### Finding a target band gap among crystals of three elements

This search covers 11 crystals of three elements. The target is a band gap of 2.77 eV, within 0.10 eV. We run HSE06 in VASP for one candidate at a time. We did not relax the structures with the same method. The relaxation was done before, with PBE. We already know the mean atomic mass of all candidates. The table gives it.

```
candidate          mean atomic mass (u)
EuAgAs (P6_3/mmc)                 111.6
ScAlP2 (P3m1)                      33.5
ScInN2 (Pna2_1)                    46.9
EuSnN2 (P3m1)                      74.7
CaMg2Sb2 (P-3m1)                   66.4
Li2ZrN2 (P-3m1)                    26.6
Hg2TeSe (P3m1)                    151.9
Si2GeSn (R3m)                      61.9
SiSn3S8 (C2)                       53.4
Cu3AgBr4 (P-43m)                   77.3
Mg5TeSe4 (I-4m2)                   56.5
```

We use a trend from earlier results. In crystals of three elements, a higher mean atomic mass usually comes with a smaller band gap.

First we calculate ScAlP2. Its band gap is 2.53 eV. Too low. We move to a lower mean atomic mass and choose Li2ZrN2, whose mean atomic mass is 26.6 u. The result is 2.77 eV. This matches the target of 2.77 eV. The search ends here.